We are given 8 crystals that contain silicon. We look for one whose Fermi velocity equals 3.3 ×10⁵ m/s to within 0.3 ×10⁵ m/s. Each candidate is calculated separately with PBE in GPAW. The crystal structures were relaxed beforehand with r2SCAN. The table below gives the known mean atomic mass of every candidate.

| candidate | structure | mean atomic mass (u) |
|---|---|---|
| ZrMoSi2 | Pmm2 | 60.8 |
| CaSi | Cmcm | 34.1 |
| ZrTiSiGe | Pmmm | 60.0 |
| TaNbSiC | R3m | 78.5 |
| SiSn | NiAs type | 73.4 |
| TiVSi2 | Pmm2 | 38.7 |
| PtSi | zinc blende | 111.6 |
| PtSi | CsCl type | 111.6 |

For crystals that contain silicon, earlier results link the mean atomic mass to the Fermi velocity. A higher mean atomic mass mostly comes with a higher Fermi velocity. The search follows this trend.

The first candidate is SiSn. Its Fermi velocity comes out as 10.0 ×10⁵ m/s.

That value is too high. A lower mean atomic mass should help, so we try CaSi (34.1 u). The result is 3.4 ×10⁵ m/s.

This lies within the tolerance. The search therefore stops at this crystal.